On the strain along [100] under uniaxial stress required for a target transverse strain in HfCd2Cu4SnS8 (Amm2)

The question addressed here is at which strain along [100] under uniaxial stress the transverse strain of HfCd2Cu4SnS8 (Amm2) equals -0.6 % to within 0.1 %. Calculations with PBEsol in GPAW 26.7.0 are used to answer it. The available runs are restricted to the settings -1.6, -0.8, +0.8 and +1.6 %.

The first run, at +0.8 %, gives -0.3 %. As the current value is too high and a crystal that is stretched in one direction usually shrinks across it, the search moves to +1.6 %. The result there is -0.6 %. The result agrees with the target of -0.6 % within the tolerance, so no further run is needed.